Objective: the pressure at which Pt2Si (I4/mmm) has a c-axis product of resistivity and mean free path of 6.238 ×10⁻¹⁶ Ω m², to within 0.010 ×10⁻¹⁶ Ω m². Method: PBEsol as implemented in GPAW. Calculations are available only at the following settings: 0, 2, 4, 6 and 8 GPa.

Starting at 0 GPa, the calculation returns 6.307 ×10⁻¹⁶ Ω m². With the first result, obtained at the end of the range, exceeding the target, the remaining candidates all lie on one side. 4 GPa follows and yields 6.200 ×10⁻¹⁶ Ω m².

The linear estimate is 2.6 GPa. The nearest setting, 2 GPa, is calculated next and gives 6.243 ×10⁻¹⁶ Ω m². The target of 6.238 ×10⁻¹⁶ Ω m² is thus reached within tolerance after three runs.

The runs, in chronological order, are summarized in the following table.

```
pressure (GPa)  c-axis product of resistivity and mean free path (×10⁻¹⁶ Ω m²)
0                                                                        6.307
4                                                                        6.200
2                                                                        6.243
```